**Crystals that contain tin: search for a crystal with the required effective electron mass**

Among 12 crystals that contain tin, a crystal with an effective electron mass of 0.125 mₑ (tolerance 0.020 mₑ) was sought. Each candidate was calculated in turn with rev-vdW-DF2 in CP2K. The minimum direct gap of each candidate was already known from earlier calculations and is listed below.

```
candidate          minimum direct gap (eV)
Ge4SnTe4S (R3m)                        0.6
Nb2Sn3S10 (C2/m)                       0.5
HfSn2Se3S3 (P3m1)                      0.8
GeSn3O8 (Cmmm)                         0.4
SiSnC2 (P-6m2)                         0.6
PtSnS4 (P-3m1)                         1.3
GeSnTeSe (R3m)                         0.4
Ge2Sn2TeSe3 (Pm)                       0.5
Zr3SnO8 (Amm2)                         2.8
ZrSn2S6 (P-3m1)                        1.4
SiSnP2 (R3m)                           1.2
GeSnS4 (I4_1/a)                        0.9
```

For crystals that contain tin, earlier results indicated that the effective electron mass was mostly larger where the minimum direct gap was larger. The search made use of this. The search started with Ge4SnTe4S, which gave 0.267 mₑ. With the result too high, the search moved to a smaller minimum direct gap: GeSn3O8 (0.4 eV), which gave 0.131 mₑ. The requirement was met, and no further crystals were examined.